Using PBEsol in VASP 6.6.1, we work through 15 crystals of space group Cm that contain selenium, one at a time, in search of a density of 6.24 g/cm³ within 0.08 g/cm³. The table below lists the known mean atomic mass of every candidate.

```
candidate      mean atomic mass (u)
BiSbTe2Se2                   123.98
Ge4Se3S5                      57.31
SnTeSe                       108.43
Cd5HgSeS5                     83.49
Hf4TeSe2S5                    96.65
Zn3Cd3SeS5                    64.39
GeSn3TeSe3                    99.16
Zn5SeS4                       53.41
Zn3CdTeSeS2                   72.41
Cd2TeSe                      107.85
Sb6Se5C5                      74.09
Cd3Pb9Te6SeS5                133.62
ZnCd3SeS3                     72.22
GeSnSeS                       75.59
Cd6Te4SeS                    107.99
```

Among crystals of space group Cm that contain selenium, a higher mean atomic mass mostly goes with a higher density, according to earlier results. The search uses this to pick the next candidate.

1. For the first candidate, Cd3Pb9Te6SeS5, the calculation yields 7.91 g/cm³.
2. This is too high, so we turn to a crystal with a lower mean atomic mass: Cd5HgSeS5, with 83.49 u, which gives 5.44 g/cm³.
3. A straight line through the last two results crosses the target at a mean atomic mass near 99.73 u. We therefore calculate GeSn3TeSe3, whose mean atomic mass of 99.16 u is closest, and get 6.14 g/cm³.
4. We continue with Cd2TeSe, whose mean atomic mass is higher at 107.85 u, because the last result is too low. This yields 5.75 g/cm³.
5. For Cd2TeSe, the result departs from the target despite the rule of thumb. The mean atomic mass alone does not determine the outcome. To bring the result up, we take a crystal with a higher mean atomic mass, namely BiSbTe2Se2 at 123.98 u. Its result is 6.42 g/cm³.
6. The value exceeds the target, so we move to SnTeSe, whose mean atomic mass of 108.43 u is lower. It gives 6.24 g/cm³.

The result matches the target within the tolerance, which identifies this crystal as the one sought.